## A search over pressure for a chosen lattice parameter a of HfTi2NbO8 (Cmm2)

Calculations with PBEsol in VASP 6.6.1 were used to determine at which pressure the lattice parameter a of HfTi2NbO8 (Cmm2) came to 6.5671 Å, within 0.0050 Å. Runs could be performed only at 0, 2.5, 5 and 10 GPa.

A first run was made at 2.5 GPa and gave 6.5920 Å. The result up to this point had been too high. As pressure usually shortens the lattice parameters, 5 GPa lay on the side that should correct this, and it gave 6.5664 Å. This met the target within the tolerance, which concluded the search.